## Adjustment of the strain along [100] under uniaxial stress for a chosen uniaxial stress of In3Cu4Sn (Pmm2)

Calculations with VASP 6.6.1 at the PBE level were used to find the strain along [100] under uniaxial stress for which the uniaxial stress of In3Cu4Sn (Pmm2) lies within 0.09 GPa of −0.99 GPa. Only a fixed set of settings could be run, namely -2, -1, +1 and +2 %.

The first run, at −1 %, gave −0.52 GPa.

The last result was too high, and because more stretching needs more tensile stress, the following run used −2 %. It returned −1.03 GPa. The target is met at −2 %, with −1.03 GPa.